Which biaxial strain in the (100) plane gives MoB (Cmcm) the mean nearest-neighbour distance we want?

I want the mean nearest-neighbour distance of MoB (Cmcm) to come to 2.111 Å, within 0.002 Å, and I search for the biaxial strain in the (100) plane that achieves this with PBEsol calculations in the unnamed code. You can choose among 0, +1.2, +2.4 and +3.6 %, since these are the settings at which runs can be done.

At 0 %, the first result is 2.073 Å. With the value too low, I look at what we know: stretching a crystal usually moves its atoms apart. This points me to +1.2 %, and that run gives 2.086 Å. A straight line through the last two runs reaches the target at about +3.5 %. The nearest setting available is +3.6 %, and it gives 2.111 Å. Close enough: the search finishes here, after three runs in total.

The table below lists all the runs I have just described, in the order in which I made them.

| strain (%) | mean nearest-neighbour distance (Å) |
|---|---|
| 0 | 2.073 |
| 1.2 | 2.086 |
| 3.6 | 2.111 |